This brief searches 12 crystals of space group P-3m1 for one whose density is 7.02 g/cm³, to within 0.30 g/cm³. Each candidate is calculated in turn with PET-MAD-S 1.6, using UPET 0.3.1.

For every candidate, the mean atomic mass is known in advance and given below.

| candidate | mean atomic mass (u) |
|---|---|
| Rb2ZrF6 | 42 |
| CaZn2P2 | 47 |
| NaLi5 | 10 |
| InAuSn2 | 137 |
| AlGa2InO6 | 38 |
| Hf2VN3 | 75 |
| Mg2ZnS3 | 35 |
| Lu2GaInSe6 | 101 |
| Li2Mg2Pb2O5 | 51 |
| ZrHfVN3 | 60 |
| Ge2SnSe3 | 83 |
| ZrTaWC3 | 82 |

Earlier results for crystals of space group P-3m1 show that those with a higher mean atomic mass mostly have a higher density. This guides the choice of candidates.

Calculating AlGa2InO6 first gives a density of 5.89 g/cm³.

Too low. A higher mean atomic mass should help, so Li2Mg2Pb2O5 (51 u) comes next and yields 7.07 g/cm³.

With this result, the search has found its crystal after two runs.